Our question concerns MgTe (rock salt): what thickness of a film with (110) faces brings its minimum direct gap to 1.984 eV, give or take 0.050 eV? To find out, we run PBE0@PBE calculations in GPAW. The crystal structures used here had been relaxed beforehand with r2SCAN. Keep in mind that runs are available only at 4.2, 8.4, 12.5 and 16.7 Å, so the answer has to be one of these values.

A first run at 16.7 Å gives a value of 1.829 eV. Run one took an extreme setting and fell short. Settings on one side are all that is left. Trying 12.5 Å gives 1.957 eV. The result is within the accepted tolerance, so we can stop.